Using PET-OMAD-S in UPET, we compute the volume per atom of 10 crystals that contain lithium one by one until a candidate reaches 13.6 Å³ within 0.4 Å³.

We list the known mean atomic mass of the candidates below.

| candidate | mean atomic mass (u) |
|---|---|
| LiGa (Fd-3m) | 38.33 |
| Li2TiCu2S4 (Cm) | 35.23 |
| KLiMgTe2 (I-4m2) | 65.11 |
| LiCuB2C2 (Imm2) | 19.35 |
| Li3AuS2 (Ibam) | 46.99 |
| Li4Zn4P3N (P-43m) | 33.02 |
| Li4PC2N3 (Amm2) | 12.48 |
| LiZr2BiO6 (P4/mmm) | 49.44 |
| Li2InAg (F-43m) | 59.14 |
| Li3AgH8N4 (I-4) | 12.05 |

In earlier results for crystals that contain lithium, crystals with a higher mean atomic mass mostly show a larger volume per atom. The search relies on this trend. Our first calculation, for Li2TiCu2S4, gives 17.9 Å³. To bring the value down, we move to LiCuB2C2, which has a lower mean atomic mass (19.35 u). Its result is 8.1 Å³. A straight line through the last two results puts the target at a mean atomic mass of about 28.26 u. Of the remaining candidates, Li4Zn4P3N comes closest (33.02 u) and gives 13.9 Å³. With this result inside the tolerance, the search identifies this crystal and concludes after three runs.